For BaO (NiAs type), the pressure was sought at which the lattice parameter a equalled 3.79 Å to within 0.01 Å. The runs used r2SCAN in VASP. Only the settings 0, 4, 8, 12 and 16 GPa were available for the runs.

At 8 GPa, the first run gave 3.67 Å. At this point the result was too low. It is known that pressure usually shortens the lattice parameters. The search therefore moved to 4 GPa, which gave 3.72 Å. Following a straight line through the last two points, the target was expected at about -1.6 GPa. The next run, at 0 GPa, gave 3.79 Å. The tolerance was met at this point, and the search ended.